# Solving for the pressure at which AlFe3 (Fm-3m) reaches a target maximum zone-centre phonon frequency without LO shift

We seek the pressure at which AlFe3 (Fm-3m) has a maximum zone-centre phonon frequency without LO shift of 401 cm⁻¹, within 2 cm⁻¹. The calculations use PET-OMat-S in UPET. The available settings are 0, 2.5, 5 and 10 GPa. No others can be used.

We start at 5 GPa. The result is 375 cm⁻¹. The value is too low. With one run, the direction is unclear. We add a run at 10 GPa, with result 402 cm⁻¹. That lies within the tolerance. The search took two runs.